The elastic constant C13 of 10 crystals of space group R3m that contain phosphorus is computed candidate by candidate at the PET-OMat-S level in UPET until a value of 37.13 GPa within 0.60 GPa is obtained.

For each candidate, the mean nearest-neighbour distance obtained in earlier calculations is summarised in the table below.

```
candidate   mean nearest-neighbour distance (Å)
In4SbAsP2                                2.6330
Ga4SbAsP2                                2.4377
AlIn4P5                                  2.5129
Al2SbP                                   2.4670
Al2Ga2InP5                               2.3950
Al4SbAsP2                                2.4375
K4CdAsP                                  2.9753
MgRuP2                                   2.3133
B4SbAsP2                                 2.0167
Ga5SbAs3P                                2.4787
```

Candidates are selected on the basis that, for crystals of space group R3m that contain phosphorus, earlier results mostly link a larger mean nearest-neighbour distance with a lower elastic constant C13.

AlIn4P5 is calculated first and gives 32.34 GPa. A smaller mean nearest-neighbour distance is sought next because the value is too low, and Al4SbAsP2, with a mean nearest-neighbour distance of 2.4375 Å, gives 36.61 GPa. This crystal is therefore the one sought, and the search was ended after two runs.